# The band gap of Mg2GeO4 (spinel) as a function of pressure

Calculations with GLLB-SC, run in GPAW, are used to locate the pressure at which the band gap of Mg2GeO4 (spinel) comes to 6.222 eV, with a tolerance of 0.020 eV. For the structures themselves, a prior relaxation with PBEsol was used. Calculations are available at 0, 3, 6 and 9 GPa and at no other settings.

The first run, at 0 GPa, gives 6.092 eV. Too low a value from the first run, made at the end of the available range, leaves only one direction open. The next run therefore uses 3 GPa and gives 6.219 eV. Since this falls within the tolerance, the search is complete.